Calculations with PBEsol in GPAW are used to locate the pressure at which the minimum direct gap of CeO2 (fluorite) reaches 2.053 eV to within 0.007 eV. Runs are limited to 0, 2.5, 5 and 10 GPa, and no intermediate settings are available.

Starting at 2.5 GPa, we obtain 2.092 eV. The value exceeds the target. Since one run alone does not indicate the direction, we try 5 GPa next and obtain 2.130 eV. Drawing a straight line through the two most recent points gives about -0.1 GPa for the target. The closest setting we can use is 0 GPa, and it yields 2.053 eV. With this, the target of 2.053 eV is met within the tolerance, and the search stops here.